In-plane stress of HfTiAl4O10 (Amm2) as a function of biaxial strain in the (001) plane

The aim was to find the biaxial strain in the (001) plane at which the in-plane stress of HfTiAl4O10 (Amm2) reached −9.63 GPa, within 0.90 GPa. This was answered with r2SCAN calculations in VASP 6.6.1. No runs were possible between or beyond the listed settings, which were -2.4, -1.2, +1.2 and +2.4 %.

The run at +1.2 % came first and gave 4.25 GPa. So far the value had been too high. It is known that more stretching needs more tensile stress. On that basis −2.4 % was chosen next, and it gave −10.13 GPa. This met the target of −9.63 GPa: at −2.4 %, the value was −10.13 GPa, after two runs. Interpolated between the runs, exactly −9.63 GPa would have been reached at about −2.27 %.